Calculations with r2SCAN in GPAW were used to locate the strain along [110] under uniaxial stress at which the minimum direct gap of Cu2HgSiTe4 (I-42m) came to 0.367 eV, within 0.005 eV. Only the settings -0.75, 0, +0.75 and +1.5 % were available for the calculations.

A first calculation was performed at +1.5 % and yielded 0.272 eV.

With the first result too low at an end of the available range, all remaining candidates lay on a single side. +0.75 % was tried next and gave 0.314 eV.

A linear estimate from the last two runs placed the target near -0.20 %. The run at 0 %, the closest available setting, yielded 0.355 eV.

The previous step moved toward the target without reaching it. A run further along, at -0.75 %, yielded 0.368 eV.

This value fell within the tolerance, so the search was concluded after four runs.